## Progress on adjusting volume per atom to bring the pressure of MnO (rock salt) to a target value

The question for MnO (rock salt) is at which volume per atom its pressure reaches −8.3 GPa, within 2.0 GPa. We answer it with PBE calculations in the unnamed plane-wave code. The available settings are 8.284, 8.456, 8.802, 8.974 and 9.887 Å³, and any answer must come from this list.

At 8.284 Å³, the starting point, the result is 11.0 GPa. Our current value was too high. Physics helps here: a smaller volume means a higher pressure. That fixes the side of the next setting, 8.456 Å³, and the run there gave 5.2 GPa. Drawing a straight line through the last two results puts the target at roughly 8.86 Å³. The next run was therefore at 8.802 Å³, the nearest available setting, and gives −4.7 GPa. A linear estimate from the two most recent runs gives about 8.93 Å³. The nearest available setting is 8.974 Å³, which yields −8.8 GPa. This is within the tolerance. The search ends at 8.974 Å³, with −8.8 GPa, after four runs in total.